I tried to determine the pressure at which MnBr2 (C2/m) reaches a band gap of 1.449 eV, allowing a deviation of 0.006 eV. All runs were done with rev-vdW-DF2 in VASP 6.6.1. Runs were possible only at 0, 0.5, 1 and 1.5 GPa, so I had to choose from these values.

I began with a run at 0 GPa, which gave 1.490 eV. The starting setting was already at the limit of the range, and the value was too high, so only one direction was left to search. The run with 1 GPa gave 1.411 eV. From a linear estimate based on the last two runs, the target should be at about 0.52 GPa. I ran the closest available setting, 0.5 GPa, and got 1.450 eV. That is close enough to the target of 1.449 eV, and the search ended after three runs.